## Screening of crystals of space group C2/m by formation energy

Task: among 10 crystals of space group C2/m, find one with a formation energy of -0.45 eV/atom ± 0.09 eV/atom. Candidates are calculated one by one with PBEsol in VASP.

For every candidate the mean atomic mass is known beforehand. It is given below.

| candidate | mean atomic mass (u) |
|---|---|
| Mg2ZnO3 | 27.00 |
| Hf2Ti3O10 | 44.04 |
| GaBiO3 | 65.34 |
| FeCo4 | 58.32 |
| In3Cu5O4 | 60.52 |
| MnNiSb6 | 105.52 |
| CaAs3 | 66.21 |
| Li2FeCoO4 | 24.08 |
| Nb3Mo5 | 94.81 |
| SrZrCo4Ge4 | 70.51 |

Earlier results for crystals of space group C2/m show that those with a higher mean atomic mass mostly have a higher formation energy. This trend, which holds for crystals of space group C2/m, was used to guide the choice. First run, Mg2ZnO3: formation energy -2.35 eV/atom. Since the result is too low, SrZrCo4Ge4 follows, its mean atomic mass being higher at 70.51 u. It gives -0.48 eV/atom. This matches the target within the tolerance, and the search ends with this crystal.